# Picking a crystal by effective electron mass from among crystals of three elements

Among 8 crystals of three elements, we are looking for one with an effective electron mass of 0.367 mₑ, within 0.010 mₑ. We compute the effective electron mass for one crystal after another, using PBEsol in GPAW 26.7.0. Earlier calculations give us the band gap of every candidate, as listed here:

```
candidate  structure  band gap (eV)
CsBrO3           R3m          3.797
Na3ICl2         C2/c          3.801
BaSnTe2         R-3m          1.194
In8SeS7           Cm          0.741
CuAgBr2         P3m1          0.336
SiGe2Sn        I-42d          0.357
TlSbI4          Cmmm          0.441
ZrSnO4          Cmmm          2.200
```

We can use a trend from earlier results: among crystals of three elements, the band gap and the effective electron mass mostly rise together. So when the effective electron mass should be larger, we pick a candidate whose band gap is larger.

The first candidate is CsBrO3, which gives 0.891 mₑ.

Too high. In8SeS7, whose band gap is 0.741 eV, is smaller in band gap and gives 0.227 mₑ.

If we draw a straight line through the last two points, the target sits near a band gap of 1.385 eV. The nearest remaining candidate is BaSnTe2, at 1.194 eV, which gives 0.194 mₑ.

BaSnTe2 doesn't follow the rule of thumb, since its result lies further from the target. So there is more to it than the band gap. As the result falls short of the target, ZrSnO4, with a larger band gap of 2.200 eV, is calculated next and gives 0.371 mₑ.

This result is close enough to 0.367 mₑ, which makes it the crystal we were after.